Finding the share of P replaced by N that gives BP (zinc blende) a target lattice parameter a

At which share of P replaced by N does the lattice parameter a of BP (zinc blende) reach 3.963 Å, within 0.050 Å? We answer this with PBE+D3(BJ) calculations in SIESTA 5.4.2. Only 0, 33.3, 66.7 and 100 % can be chosen as settings for a run.

At 0 %, the starting point, the result is 4.540 Å. With the first run at one end of the range giving too high a value, the search can only continue toward the other end. The next step is 66.7 %, which yields 3.945 Å. This is close enough to 3.963 Å, so the search is complete after two runs.